Calculations with PBE in VASP are used to identify the share of Zr replaced by Hf that brings the lattice parameter c of Zr3Ti4NbSi8 (Pmm2) to 8.9707 Å, within 0.0020 Å. Calculations can be performed only at the following settings: 0, 33.3, 66.7 and 100 %.

The first run, at 33.3 %, gives 8.9962 Å. The value exceeds the target, but one run gives no indication of the direction to take. A second run at 100 % gives 8.9696 Å. The value falls within the accepted tolerance, which brings the search to an end after two runs. Interpolation between the runs places the exact value of 8.9707 Å at about 97.2 %.